# Finding the pressure that gives TaC (rock salt) a chosen density

Calculations with revTPSS in VASP are used to find out at which pressure the density of TaC (rock salt) equals 14.766 g/cm³, within 0.020 g/cm³. Only the following settings are available for runs: 0, 2, 4, 6 and 8 GPa.

The run at 0 GPa comes first and gives 14.507 g/cm³. The value so far is too low. Since pressure raises the density, the next setting should be 2 GPa. The run at 2 GPa gives 14.592 g/cm³. A straight line through the last two runs reaches the target at about 6.1 GPa. The nearest available setting is 6 GPa, which gives 14.757 g/cm³. The value falls within the tolerance, so no further runs are needed. In all, the search took three runs.